You wanted to know at which pressure Al2GaIn4P7 (R3m) has a lattice parameter a of 4.017 Å, to within 0.002 Å. I ran PET-OMAD-S in UPET 0.3.1 at several settings to find out. For the setting itself, the options are limited to 0, 0.5, 1 and 2 GPa.

Starting at 0 GPa, the calculation gave 4.026 Å. With the current value too high, and given that pressure usually shortens the lattice parameters, the sensible next step was 0.5 GPa. It produced 4.017 Å. This lands close enough to the target of 4.017 Å, and the search ended after two runs.